### Substitution energy search among gold-doped crystals

Goal: a substitution energy of 8.77 eV, within 0.30 eV, among 11 gold-doped crystals. Method PET-OMat-S, program UPET 0.3.1, one crystal per run. Distance to the site's neighbours for each candidate, from earlier calculations:

| candidate | crystal structure | defect | mean distance to neighbours (Å) |
|---|---|---|---|
| Li6ZnCd | R-3m | Au-doped, cell of 32 atoms | 2.9265 |
| MgF2 | rutile | Au-doped, +1.5% biaxial strain in the (001) plane, cell of 24 atoms | 2.2694 |
| CdAs2 | I4_122 | Au-doped, cell of 24 atoms | 2.7014 |
| CoNiSi4 | P4/mmm | Au-doped, cell of 24 atoms | 2.5074 |
| CoNi3Si8 | Pm-3m | Au-doped, cell of 24 atoms | 2.5108 |
| Sb | R-3m | Au-doped, cell of 32 atoms | 3.0074 |
| SrZn2Sb2 | P-3m1 | Au-doped, cell of 30 atoms | 2.8872 |
| Pd6Si2Ge | P-62m | Au-doped, cell of 27 atoms | 2.8213 |
| MgZn2O3 | P3m1 | Au-doped, cell of 36 atoms | 2.2879 |
| Ga5Pd | I4/mcm | Au-doped, cell of 24 atoms | 2.7755 |
| Co2NiRuSi8 | P4/mmm | Au-doped, cell of 24 atoms | 2.5463 |

Among gold-doped crystals, those with a larger distance to the site's neighbours have mostly had a lower substitution energy in earlier results, so the search uses distance to the site's neighbours as a guide.

1. Au-doped SrZn2Sb2 first. Result 0.13 eV.
2. This is too low, so the next candidate has a smaller distance to the site's neighbours: Au-doped MgF2, with 2.2694 Å. It gives 8.97 eV.

Result for Au-doped MgF2: 8.97 eV. Within tolerance. Search ends.